**Finding a given band gap within crystals that contain hafnium**

The aim is to find, among 12 crystals that contain hafnium, one with a band gap of 1.334 eV, within 0.200 eV. Candidates are calculated one by one with PBEsol in CP2K 2026.2. Before these calculations, all structures had been relaxed with PBE. For guidance, the mean atomic mass of each candidate is given here.

| candidate | mean atomic mass (u) |
|---|---|
| MgHf2ZnO6 (R3) | 54.27 |
| HfSiGeO6 (P2) | 41.69 |
| HfWO5 (I4mm) | 63.19 |
| HfTiO4 (I4_1md) | 48.39 |
| Zr3HfSe8 (P-42m) | 90.33 |
| Zr3HfO8 (Pmmm) | 48.35 |
| HfO2 (P2_1/c) | 70.16 |
| ZrHfTiSiO8 (I-4m2) | 39.47 |
| ZrHfTaN3 (P-3m1) | 82.11 |
| ZrHf4N5 (Immm) | 87.52 |
| CsLaHf2O6 (Amm2) | 72.48 |
| Hf2Sn3O10 (Cmmm) | 58.21 |

For crystals that contain hafnium, earlier results show mean atomic mass and band gap mostly moving in opposite directions. A higher mean atomic mass therefore points to a smaller band gap. The search starts with ZrHfTiSiO8, which gives 3.596 eV. A higher mean atomic mass should lower the result, so HfWO5 (63.19 u) follows and gives 1.378 eV. This is the crystal the search was looking for.